Among 10 crystals of space group Fd-3m, one with a formation energy of −1.983 eV/atom to within 0.100 eV/atom is sought. Candidates are calculated one after another, using PBEsol in VASP.

The mean nearest-neighbour distance of each candidate is known from earlier calculations and is listed below.

| candidate | mean nearest-neighbour distance (Å) |
|---|---|
| Y2Hf2O7 | 2.108 |
| RbOs2C6 | 2.197 |
| AuPd | 2.813 |
| KTe2O6 | 2.112 |
| HfS2 | 2.528 |
| NaIn | 3.165 |
| PbSnS2 | 2.893 |
| TaAgO3 | 2.105 |
| La2Hf2O7 | 2.142 |
| Sc2Hf2O7 | 2.081 |

Among crystals of space group Fd-3m, a larger mean nearest-neighbour distance has in earlier results mostly gone with a higher formation energy, and the choice is made accordingly.

1. RbOs2C6 is calculated first. Its formation energy is 1.808 eV/atom.
2. This is above the target, so a crystal with a smaller mean nearest-neighbour distance is taken next: Sc2Hf2O7, with a mean nearest-neighbour distance of 2.081 Å. It gives −3.454 eV/atom.
3. A straight line through the last two results places the target at a mean nearest-neighbour distance of about 2.113 Å. Of the remaining candidates, KTe2O6 comes closest, at 2.112 Å, and gives −1.270 eV/atom.
4. Since the value exceeds the target, the search moves to a smaller mean nearest-neighbour distance and takes TaAgO3 (2.105 Å). Its result is −1.972 eV/atom.

The result agrees with the target of −1.983 eV/atom within the tolerance, and this crystal is therefore the one that was sought.